We seek the pressure at which ZnAu (CsCl type) has a density of 13.9 g/cm³, within 0.1 g/cm³. The calculations use PBE in CP2K. The available settings are 0, 4, 8 and 12 GPa. No others can be used.

At 0 GPa, the first run yields 13.5 g/cm³. The value so far is too low. We know that pressure raises the density. The next setting is therefore 8 GPa. It gives 14.3 g/cm³. A linear estimate puts the target at about 4.0 GPa. The closest setting we can use is 4 GPa. This yields 13.9 g/cm³. That lies within the tolerance. The search took three runs.